Searching among crystals of space group I-4m2 that contain hydrogen for a wanted band gap

There are 9 crystals of space group I-4m2 that contain hydrogen to choose from. The target is a band gap of 2.13 eV, with a tolerance of 0.09 eV. The candidates are calculated one after another with PBE in VASP. Earlier calculations give the volume per atom for every candidate. We collect them in the following table.

```
candidate  volume per atom (Å³)
NaLiPtH4                   11.6
AlTlH4                     15.5
NaAlH4                     12.2
NaCuPdH4                   10.3
NaLiPdH4                   11.6
CaMgHN                     13.5
NaAgPdH4                   11.7
RbAlH4                     18.1
KNaPdH4                    16.6
```

We use a trend to guide the search. For crystals of space group I-4m2 that contain hydrogen, earlier results link a larger volume per atom to a larger band gap in most cases. First, KNaPdH4 is calculated. The result is 2.32 eV. This is too high. The next choice is AlTlH4, which has a smaller volume per atom of 15.5 Å³. Its result is 2.37 eV. The rule of thumb did not work for AlTlH4. Its result moved away from the target. Clearly, the volume per atom is not the only factor. The search goes on. Since the value is too high, the search moves to a smaller volume per atom. The next candidate is NaAlH4, with 12.2 Å³. It gives 2.23 eV. Since the value is too high, the search moves to a smaller volume per atom. The next candidate is NaLiPtH4, with 11.6 Å³. It gives 2.18 eV. This crystal meets the target. No further candidates need to be checked.